**Finding the pressure at which TiNi2Sn (Heusler) reaches a given density**

To find the pressure that gives TiNi2Sn (Heusler) a density of 9.20 g/cm³ within 0.02 g/cm³, I ran LDA calculations in GPAW 26.7.0. Runs are possible only at 0, 2, 4, 6 and 8 GPa.

The first run, at 0 GPa, gives 8.86 g/cm³. The value so far is too low. Since pressure raises the density, the next run was 4 GPa, which gave 9.03 g/cm³.

A linear estimate through the last two runs gives about 8.0 GPa. 8 GPa is the nearest setting there, with 9.20 g/cm³. This lies within the tolerance of the target, which ends the search.